Goal: find which of 8 crystals of space group R-3 has a bulk modulus of 157 GPa, within 5 GPa. The bulk modulus is calculated for one candidate at a time with PET-MAD-S 1.6 in UPET 0.3.1. Earlier calculations give the volume per atom of every candidate:

```
candidate  volume per atom (Å³)
MgSiO3                    8.761
GaInS3                   20.149
Ge                       20.938
Li2VSbO6                  9.693
Pt2Bi3Sb                 25.104
MgGeO3                    9.712
LiBiCl6                  25.364
MgSnO3                   11.296
```

The choice follows earlier results for crystals of space group R-3: those with a larger volume per atom mostly have a lower bulk modulus.

The search begins with Pt2Bi3Sb, whose bulk modulus is 94 GPa.

To raise the result, the next crystal has a smaller volume per atom: GaInS3, at 20.149 Å³. Its calculation gives 88 GPa.

Contrary to the rule of thumb, GaInS3 moved away from the target, so the volume per atom is not all that matters. The search continues. Since the value is too low, MgSnO3 is tried next for its smaller volume per atom of 11.296 Å³. It gives 159 GPa.

That matches the target of 157 GPa within the tolerance. Search done after three runs.